Calculations with optB88-vdW in CP2K are run on one candidate at a time to find which of 10 crystals of space group P6_3/mmc has a minimum direct gap of 1.751 eV, within 0.080 eV.

Earlier calculations supply the volume per atom of the candidates, and the table below gathers these values.

<table>
<tr><th>candidate</th><th>volume per atom (Å³)</th></tr>
<tr><td>K3Sb</td><td>42.326</td></tr>
<tr><td>ScN</td><td>13.453</td></tr>
<tr><td>Li3Sb</td><td>19.897</td></tr>
<tr><td>BaTiO3</td><td>13.554</td></tr>
<tr><td>Si</td><td>20.359</td></tr>
<tr><td>LiTaSe2</td><td>18.352</td></tr>
<tr><td>WSe2</td><td>21.322</td></tr>
<tr><td>LiH</td><td>9.641</td></tr>
<tr><td>Na3Sb</td><td>29.500</td></tr>
<tr><td>AlCuO2</td><td>10.239</td></tr>
</table>

Among crystals of space group P6_3/mmc, earlier results indicate that a larger volume per atom mostly goes with a smaller minimum direct gap, so the search was steered by the volume per atom of each candidate.

For LiTaSe2, the first crystal tried, the result is 1.375 eV. To bring the value up, the search turns to BaTiO3, which has a smaller volume per atom of 13.554 Å³. Its result is 1.735 eV. This crystal is the one that was looked for, and the search stopped here.